The aim was a minimum direct gap of 2.254 eV for MgZn2CdS4 (R3m), within 0.030 eV, by varying the thickness of a film with (11-20) faces. Calculations used PBEsol in VASP. Only 3.9, 5.9, 7.8 and 9.8 Å are available as settings for the runs.

We started at 3.9 Å. This gives 2.779 eV. Since the first run used an extreme setting and came out too high, the search could only continue in one direction. 5.9 Å was next and gave 2.441 eV.

We went further in the same direction, to 9.8 Å. This gives 2.265 eV. This meets the target within the tolerance. The search required three runs.

The following table gives every run, in the order in which it was carried out.

\begin{tabular}{lr}
\hline
thickness (Å) & minimum direct gap (eV) \\
\hline
3.9 & 2.779 \\
5.9 & 2.441 \\
9.8 & 2.265 \\
\hline
\end{tabular}